## The Debye temperature across crystals of three elements: finding a match

Our goal is a crystal with a Debye temperature of 242.0 K, within 8.0 K, among 11 crystals of three elements. With PBEsol+D3 in GPAW 26.7.0, we calculate one candidate at a time until we find one.

The following table shows the known mean atomic mass of all candidates.

```
candidate,structure,mean atomic mass (u)
Ga2AsP,P-4m2,61.34
CsNa2Sb,Heusler,75.16
CsCdBr3,cubic perovskite,97.01
Ga3InP4,P-43m,55.99
GaInP2,P-4m2,61.62
CsGeBr3,cubic perovskite,89.05
GaB3N4,P-43m,19.77
CsZnCl3,cubic perovskite,60.93
Cd3Te2Se,I-4m2,111.90
Ba4SeS3,Pm-3m,90.56
Zn3Te2Se,I-4m2,88.39
```

We can guide the search with a trend seen in earlier results for crystals of three elements: where the mean atomic mass is higher, the Debye temperature is mostly lower.

We start with GaB3N4, whose Debye temperature comes out as 1206.8 K. The result lies above the target. Following the rule of thumb, we pick a crystal whose mean atomic mass is higher, namely CsCdBr3 (97.01 u), and obtain 188.9 K. A straight line through the last two results puts the target at a mean atomic mass of about 92.98 u. Nearest remaining: Ba4SeS3 (90.56 u), which gives 243.0 K. This crystal is therefore the one we were looking for, and the search ends here.